# Search over pressure for a target volume per atom in HgF (I4/mmm)

Calculations with HSE06+D3 in VASP determine at which pressure the volume per atom of HgF (I4/mmm) comes to 18.55 Å³ within 0.04 Å³. The available settings are limited to 0, 0.5, 1 and 1.5 GPa.

A first run at 0 GPa gives a value of 19.22 Å³. We know that pressure lowers the volume per atom. As the present value is too high, the search continues with 1 GPa and obtains 18.54 Å³. This value is within the tolerance, which ends the search. An interpolation between the runs places exactly 18.55 Å³ at about 0.985 GPa.